Screening crystals that contain selenium for a wanted volume per atom

Out of 16 crystals that contain selenium, which one has a volume per atom of 18.911 Å³, to within 0.400 Å³? I calculated the candidates one by one with r2SCAN in VASP. For each candidate, the known mean atomic mass is given in the following table.

```
candidate            mean atomic mass (u)
HfPt2TeSe3S2 (Cm)                     111
AlCuSeS (Pmm2)                         50
BaAg2GeSe2S2 (Fmm2)                    81
CdSe (NiAs type)                       96
Zn2Cd4Se5S (P3m1)                      84
Bi4Se4I3Br (Pm)                       134
MgZn2TeSe2 (P3m1)                      73
Ga4Te2SeS3 (Cm)                        71
Cd3HgTeSeS2 (Amm2)                    101
Cd4Se3S (P-43m)                        90
Mg3ZnTe2Se2 (Cmmm)                     69
BeCdSeS (Pmm2)                         58
Mg3Zn3Cd2Se8 (Cmm2)                    70
Mg3CdTe2Se2 (Pmmm)                     75
ZnBePbSe3 (P3m1)                       86
Mg2SeS (Fmmm)                          40
```

Earlier results show that, for crystals that contain selenium, those with a higher mean atomic mass mostly have a larger volume per atom. The choice of candidates follows this.

1. I started with Cd3HgTeSeS2, whose volume per atom comes out as 28.789 Å³.
2. The value is above the target. A crystal with a lower mean atomic mass is needed, so I took AlCuSeS (mean atomic mass of 50 u), and it gives 19.848 Å³.
3. The linear estimate from the last two results is a mean atomic mass of roughly 45 u. Mg2SeS, with 40 u, is the closest of those left, and its result is 18.938 Å³.

This crystal matches the target within tolerance, which ends the search.